At which pressure does the change in volume per atom of YTaO4 (P-4m2) reach −3.44 %, within 0.20 %? I answer this question with LDA calculations in VASP. The settings at which I am able to carry out runs are 2.5, 5, 7.5 and 10 GPa.

The first run, at 2.5 GPa, gives −1.19 %. My first run used a setting at the end of the range, and its value came out too high. Only settings on one side remain, so I try 7.5 GPa next, which gives −3.32 %. With this I have reached −3.44 % within the tolerance, after two runs in all.